Runs with PBE in GPAW 26.7.0 search for the strain along [0001] under uniaxial stress that brings the band gap of Mg2Zn3CdO6 (R3) to 1.255 eV, within 0.006 eV. All crystals were relaxed with PBEsol first. The available settings are -1.2, 0, +1.2 and +2.4 %, and nothing in between can be run.

The first run, at -1.2 %, gives 1.326 eV. Already at an end of the range, the first run gave a value that is too high. That leaves settings on one side only. Next is 0 %, which gives 1.299 eV. From the last two runs, a linear estimate gives roughly +2.0 %. +2.4 % is the nearest setting on offer, and it yields 1.238 eV. A straight line through the last two runs reaches the target near +1.7 %. The nearest available setting is +1.2 %, which gives 1.270 eV. The search ends without a match. Between the neighbouring settings +1.2 % and +2.4 % the target of 1.255 eV is crossed, yet both results miss the tolerance. +1.2 % comes closest, at 1.270 eV. Linear interpolation puts the target near +1.8 %.